I sought the shear strain between [001] and [110] at which the band gap of GaAs (zinc blende) comes to 0.383 eV with a tolerance of 0.010 eV, running PBEsol calculations in GPAW at several settings. Calculations are available only at the following settings: 0, +2.25, +4.5 and +6.75 %.

A first calculation at +6.75 % yields 0.147 eV.
I began at one end of the range of settings, and the result there was too low. All remaining candidates lie on the opposite side, so the second run uses +4.5 %. It gives 0.205 eV.
That step was in the right direction but too short. The next run, further on at 0 %, gives 0.378 eV.
This meets the target of 0.383 eV within the tolerance, which concludes the search.

I summarise the runs of this section in the table below, keeping the order in which they were done.

```
strain (%)  band gap (eV)
6.75                0.147
4.5                 0.205
0                   0.378
```